Matching a required surface energy within films with (10-10) faces

The search covers 10 films with (10-10) faces. Surface energy is calculated successively with PBE in VASP until a value within 0.06 J/m² of 1.25 J/m² is found. For each candidate, the mean nearest-neighbour distance from earlier calculations is listed below.

\begin{tabular}{lrrr}
\hline
candidate & crystal structure & film & mean nearest-neighbour distance (Å) \\
\hline
ScInO3(10-10) & P6\_3/mmc & 6.0 Å & 2.07 \\
Nb2SiN3(10-10) & P-3m1 & 5.0 Å & 1.93 \\
Na2MgPb(10-10) & P6\_3/mmc & 13.4 Å & 3.11 \\
MgCd2Se3(10-10) & P6\_3mc & 3.8 Å & 2.57 \\
NiCuTe2(10-10) & P-3m1 & 7.2 Å & 2.59 \\
ZnTe(10-10) & wurtzite & 3.8 Å & 2.61 \\
GaInN2(10-10) & R-3m & 4.6 Å & 1.99 \\
LiC6(10-10) & P6/mmm & 3.7 Å & 1.47 \\
MgO(10-10) & P6\_3/mmc & 18.3 Å & 2.02 \\
CaAgP(10-10) & P-62m & 6.1 Å & 2.69 \\
\hline
\end{tabular}

For films with (10-10) faces, earlier results indicate that the surface energy is mostly lower where the mean nearest-neighbour distance is larger. Candidates are selected accordingly. Candidate 1: Nb2SiN3(10-10), result 1.66 J/m². Since the value is above the target, ScInO3(10-10) is chosen for its larger mean nearest-neighbour distance (2.07 Å). Result: 0.93 J/m². Fitting a straight line to the last two points gives a mean nearest-neighbour distance of about 2.01 Å. MgO(10-10), at 2.02 Å, is the nearest match left. It yields 1.07 J/m². Since the value is below the target, GaInN2(10-10) is chosen for its smaller mean nearest-neighbour distance (1.99 Å). Result: 1.24 J/m². This crystal is the one that was looked for.